In this exercise we ask at which biaxial strain in the (001) plane the strain normal to the plane of FeNi (P4/mmm) reaches 2.68 %, within 0.30 %. We answer it with SevenNet-l3i5 calculations in SevenNet. For this exercise, a calculation can be done at -2, -1, +1 and +2 %, but not in between or beyond these values.

At +1 %, the first calculation gives −1.40 %.

The current value is too low, and a crystal that is stretched in a plane usually gets thinner across it. Both together point to −2 % as the next setting. Running it gives 2.55 %. The result falls within the tolerance, so the search is finished after two runs.